Calculations with SevenNet-0 in SevenNet are run on 10 crystals that contain platinum in turn. The aim is a maximum zone-centre phonon frequency without LO shift of 364.68 cm⁻¹. The tolerance is 5.00 cm⁻¹.

Each candidate has a mean nearest-neighbour distance from earlier calculations. These values are collected in the following table.

| candidate | structure | mean nearest-neighbour distance (Å) |
|---|---|---|
| Fe5Co2Pd2Pt | Amm2 | 2.50 |
| Pd3PtSi8 | Pm-3m | 2.52 |
| Fe2NiPt3 | P2/m | 2.58 |
| FeHgPt2 | P4/mmm | 2.68 |
| NiPt3Si4 | P2_1/m | 2.39 |
| PtSb2 | Pa-3 | 2.72 |
| NiPtRu2 | P3m1 | 2.59 |
| MnNi2Pt | P2/m | 2.56 |
| Fe2Ni5Pt | Pmmm | 2.49 |
| CoPtAsI | P3m1 | 2.53 |

Earlier results cover crystals that contain platinum. They show that a larger mean nearest-neighbour distance mostly comes with a lower maximum zone-centre phonon frequency without LO shift. The workflow uses this to pick candidates.

1. Candidate one is Fe5Co2Pd2Pt. It yields 302.69 cm⁻¹.
2. This result is too low. The next candidate therefore has a smaller mean nearest-neighbour distance. It is NiPt3Si4, with a mean nearest-neighbour distance of 2.39 Å. Its result is 365.58 cm⁻¹.

This crystal meets the tolerance. The search among candidates is complete.